## GeSnSe2 (Pmn2_1): steering its density with the biaxial strain in the (010) plane

Which biaxial strain in the (010) plane brings the density of GeSnSe2 (Pmn2_1) to 6.05 g/cm³, give or take 0.01 g/cm³? Runs with LDA in SIESTA settle it. The available runs cover -2.25, -1.5, -0.75 and 0 % and nothing in between.

The first run, at 0 %, gives 5.99 g/cm³. The value so far is too low. Since stretching a crystal usually lowers its density, the next setting to try is −1.5 %, which gives 6.12 g/cm³. A straight line through the last two runs reaches the target at about −0.69 %. The nearest available setting is −0.75 %, which gives 6.06 g/cm³. This lies close enough to the target to end the search.